Finding a chosen shear modulus among crystals that contain antimony

Target: a shear modulus of 52 GPa, within 3 GPa, for one of 15 crystals that contain antimony. Calculations are done one at a time with SevenNet-0 in SevenNet 0.13.0.

Each candidate already has a calculated mean nearest-neighbour distance. These are:

```
candidate              mean nearest-neighbour distance (Å)
Al3SbAsP (Imm2)                                      2.466
AlGaBiSb (Pmm2)                                      2.721
MgSb2O6 (P-42_1m)                                    1.962
SrZrNi2Sb2 (R3m)                                     2.665
Na2NbSbO6 (Fm-3m)                                    2.155
Si3Sb4 (P6_3)                                        2.625
Li16Sb2N8O (R-3)                                     2.031
Sn4BiSb3O14 (R-3m)                                   2.145
ScAl2SbO6 (R3)                                       1.958
In3SbO6 (R3)                                         2.178
Al3SbAs2 (Cm)                                        2.507
AlBSbN (P3m1)                                        1.777
GaInSb2 (C2/m)                                       2.900
Al2SbAs (R3m)                                        2.521
GaInSbAs (I2_12_12_1)                                2.617
```

Among crystals that contain antimony, a larger mean nearest-neighbour distance mostly goes with a lower shear modulus, according to earlier results. The choice follows this. Starting with Si3Sb4, the shear modulus comes out at 8 GPa. The result lies below the target. The next candidate therefore has a smaller mean nearest-neighbour distance: Li16Sb2N8O, at 2.031 Å, which gives 53 GPa. This is the crystal that was looked for, so the search stops here.